Finding a chosen electronic permittivity in one of the crystals that contain oxygen

Goal: find among 10 crystals that contain oxygen one with an electronic permittivity of 4.517 within 0.100. Candidates are calculated one after another using PBE in VASP. Known band gaps from earlier calculations, listed by candidate:

| candidate | band gap (eV) |
|---|---|
| CaTiO3 (Amm2) | 2.335 |
| TaBiO4 (Cmmm) | 1.842 |
| Li2TaPO6 (R-3) | 3.514 |
| CO2 (P6_222) | 6.041 |
| BaCaTi4Pb2O12 (Amm2) | 2.219 |
| LiIO3 (P6_3) | 3.624 |
| MgTiO3 (cubic perovskite) | 1.585 |
| LaTaO4 (I-4m2) | 2.293 |
| SrBe3O4 (P-62c) | 4.107 |
| Sr2HfTiO6 (Amm2) | 2.755 |

Earlier results for crystals that contain oxygen show a trend. Those with a larger band gap mostly have a lower electronic permittivity. This guides the choice of the next candidate. First: LiIO3. Result: 3.639. The value is too low, so the search moves to a smaller band gap. CaTiO3 has 2.335 eV, and its result is 5.551. Drawing a straight line through the last two results gives a band gap of about 3.032 eV. Sr2HfTiO6, at 2.755 eV, is the nearest candidate left. Its result is 4.789. That is too high. Next comes a crystal with a larger band gap: Li2TaPO6, at 3.514 eV. It gives 4.659. No crystal found. Expected band gap: between 3.514 eV and 3.624 eV, going by the results and the rule used to guide the search. No candidate left to try lies in that interval. Best result was Li2TaPO6, with 4.659.